# Tuning the in-plane stress of GeO2 (rutile) by biaxial strain in the (001) plane

Which biaxial strain in the (001) plane gives GeO2 (rutile) an in-plane stress of −4.7 GPa within 1.0 GPa? Calculations with rigid-ion Morse in LAMMPS answer this. The accessible settings are limited to -2, -1, +1 and +2 %.

The search begins at +1 %, with a result of 4.7 GPa. The current value is too high. It is known that more stretching needs more tensile stress. Accordingly, −2 % comes next and yields −11.2 GPa. By a linear estimate, the target lies at about −0.8 %. The next run uses −1 %, the nearest available, and gives −5.3 GPa. With the result this close to −4.7 GPa, within the tolerance, no further runs are needed. The search took three runs.